## Screening crystals that contain oxygen by elastic constant C44

Which of 8 crystals that contain oxygen reaches an elastic constant C44 of 111.21 GPa, within 3.00 GPa, is settled by calculation. With LDA in Quantum ESPRESSO 7.5, the candidates are treated one at a time. For each candidate, the formation energy is already known from previous calculations, and the table below gathers them.

| candidate | structure | formation energy (eV/atom) |
|---|---|---|
| BaTaO3 | cubic perovskite | -3.2927 |
| ScAlO3 | R3c | -3.6493 |
| MgO | rock salt | -3.0806 |
| ZnO | rock salt | -1.5806 |
| ZrGe2SnO6 | P4/mmm | -1.8153 |
| InCuO2 | P6_3/mmc | -1.3739 |
| ZrNbO4 | P-4m2 | -3.2871 |
| ZrSiO4 | I4_1/amd | -3.5641 |

Earlier results for crystals that contain oxygen show that those with a higher formation energy mostly have a lower elastic constant C44. This guides the choice of the next candidate.

1. Starting with ZrNbO4, we find an elastic constant C44 of 43.25 GPa.
2. This is too low, so the next candidate should have a lower formation energy: ScAlO3, with a formation energy of -3.6493 eV/atom. It gives 110.38 GPa.

This crystal is therefore the one we were looking for.